## Searching films with (0001) faces for a chosen net spin moment per atom

The search is for one of 16 films with (0001) faces with a net spin moment per atom of 2.190 μB, give or take 0.070 μB. Each candidate is calculated in turn with PBE in SIESTA. The structures themselves were not relaxed in these calculations. That step had been done earlier with PBEsol.

The table below collects the density of states near the Fermi level of each candidate, taken from earlier calculations.

| candidate | crystal structure | film | DOS within 0.2 eV of the Fermi level (states/eV per atom) |
|---|---|---|---|
| Ta5Co9Ag6(0001) | – | 10 Å, Ag at the surface | 0.651 |
| Co2Ir(0001) | – | 12 Å, Ir at the surface | 0.978 |
| VAlO3(0001) | R-3 | 4.5 Å | 0.898 |
| Co2Ru(0001) | – | 12 Å, Ru at the surface | 1.127 |
| Co(0001) | P6_3/mmc | 6.0 Å | 1.237 |
| MnFe2(0001) | P-3m1 | 4.8 Å | 0.976 |
| Fe3Sn(0001) | P6_3/mmc | 8.5 Å | 0.793 |
| Ta5Al6Co9(0001) | – | 10 Å, Al at the surface | 0.703 |
| Co3W(0001) | P6_3/mmc | 4.0 Å | 1.109 |
| TaCo3(0001) | – | 10 Å, Co at the surface | 0.846 |
| Co2Pd(0001) | – | 12 Å, Pd at the surface | 0.869 |
| FeCo2(0001) | P-3m1 | 18.2 Å | 1.139 |
| V2O3(0001) | R-3c | 9.5 Å | 0.493 |
| Fe2O3(0001) | R-3c | 8.8 Å | 0.778 |
| FePdRu6(0001) | – | 8 Å, Pd at the surface | 1.083 |
| Mn3Sn(0001) | P6_3/mmc | 4.2 Å | 1.263 |

Earlier results for films with (0001) faces offer a useful guide: those with a higher density of states near the Fermi level mostly have a larger net spin moment per atom as well.

First up is Co2Ir(0001), and its net spin moment per atom is 1.174 μB. That falls short of the target, which points to a higher density of states near the Fermi level. The choice is Co(0001), with a density of states near the Fermi level of 1.237 states/eV per atom, and it comes out at 1.725 μB. The result is below the target, so we turn to a crystal with a higher density of states near the Fermi level, namely Mn3Sn(0001) (1.263 states/eV per atom), which gives 2.183 μB. This crystal fits the target of 2.190 μB, and the search ends here.